## Finding the thickness of a film with (110) faces that gives HgS (zinc blende) the wanted band gap

Here the target is a band gap of 1.35 eV for HgS (zinc blende), within 0.06 eV, and the quantity we vary is the thickness of a film with (110) faces. Calculations are done with HSE06 in VASP. Keep in mind that the geometries come from an r2SCAN relaxation carried out beforehand. Keep in mind that calculations are available only at 4.2, 10.4, 16.6 and 22.9 Å, so the answer has to be one of these settings.

At 22.9 Å, the first calculation yields 0.85 eV. A value that is too low at an extreme setting leaves only one direction open. Accordingly, 16.6 Å was examined next, and it gave 1.07 eV. Not far enough yet. A run further along, at 10.4 Å, yields 1.34 eV. The target is met within the tolerance, and the search is complete.